Finding the biaxial strain in the (0001) plane that gives FeRuBi2O6 (R3) the wanted volume per atom

Here we search for the biaxial strain in the (0001) plane that gives FeRuBi2O6 (R3) a volume per atom of 12.088 Å³, within 0.004 Å³. Each run is a calculation with PBEsol in VASP. For this question, the runs are limited to -2, -1, 0, +1 and +2 %. Other settings cannot be computed here.

For a start, we try +2 %, which gives 12.180 Å³.

So far the value is too high. Here some physics helps: stretching a crystal usually gives it more volume. Following that, we try 0 % and get 12.109 Å³.

With a straight line through the two latest results, we expect the target near -0.6 %. The nearest setting we have is -1 %, and there we get 12.105 Å³.

Since the last step helped but fell short, the next run goes further, to -2 %. It gives 12.091 Å³.

This result is within the tolerance, and we are done after four runs.